Using PBEsol in Quantum ESPRESSO 7.5, we calculate the ionisation energy of 9 films with (001) faces that contain oxygen one at a time until one comes to 2.83 eV, within 0.20 eV. From earlier calculations, the mean nearest-neighbour distance of each candidate is already known, and the table below lists these values.

```
candidate,crystal structure,film,mean nearest-neighbour distance (Å)
La2O3(001),P-3m1,6.0 Å,2.408
CsReO4(001),I4_1/amd,11.0 Å,1.955
TiGeO4(001),I4_1/a,7.7 Å,1.815
KTcO4(001),I4_1/a,9.4 Å,1.894
Ba2HfO4(001),I4/mmm,13.3 Å,2.263
Sr2Cd3O5(001),–,"12 Å, Sr at the surface",2.347
YCrO3(001),Pnma,7.8 Å,1.987
CaMoO4(001),–,"8 Å, O at the surface",1.872
HfSO(001),P2_13,5.6 Å,2.099
```

For films with (001) faces that contain oxygen, earlier results suggest that the ionisation energy is mostly lower where the mean nearest-neighbour distance is larger. We let this guide the search. Starting with HfSO(001), we get 5.70 eV. That is too high, so next comes a crystal with a larger mean nearest-neighbour distance: Sr2Cd3O5(001), whose mean nearest-neighbour distance is 2.347 Å. It gives 2.88 eV. Its value matches the target of 2.83 eV within the tolerance, so this is the crystal the search was meant to find.